Finding the right biaxial strain in the (10-10) plane for the volume per atom of Ge (P6_3/mmc)

We looked for the biaxial strain in the (10-10) plane that brings the volume per atom of Ge (P6_3/mmc) to 23.72 Å³, with a tolerance of 0.04 Å³, using MACE-MPA-0 in MACE 0.3.16. Only the settings 0, +0.75, +1.5 and +2.25 % were possible for the runs.

We started at +2.25 % and got 24.25 Å³. Our current value is too high. From physics we expect that stretching a crystal usually gives it more volume. Following that, we chose +1.5 %, and it gave 24.00 Å³. A straight line through the last two runs reaches the target at about +0.66 %. The nearest setting we can use is +0.75 %, and it gives 23.74 Å³. That lies within the tolerance of the target, so no more runs are needed.